Our question is at what biaxial strain in the (010) plane the minimum direct gap of NbReMo2S8 (Imm2) reaches 0.979 eV, allowing a tolerance of 0.009 eV. To answer it, we run calculations with GFN1-xTB in tblite 0.8.0. Before these calculations, the crystal structures had already been relaxed with a different method, PBE+D3(BJ). Only -1.5, -0.75, 0, +0.75 and +1.5 % are available as settings for the runs, and any answer must be chosen from among them.

A first run at 0 % gives us 1.030 eV.

This is too high, but from a single run we cannot yet tell which way to go, so we make a second run at -0.75 %. It gives 1.070 eV.

If we draw a straight line through the two most recent results, it meets the target near +0.96 %. We therefore run at +0.75 %, the closest available setting, and get 0.983 eV.

The result lies within the tolerance, which means the search is finished. Reaching 0.979 eV took three runs.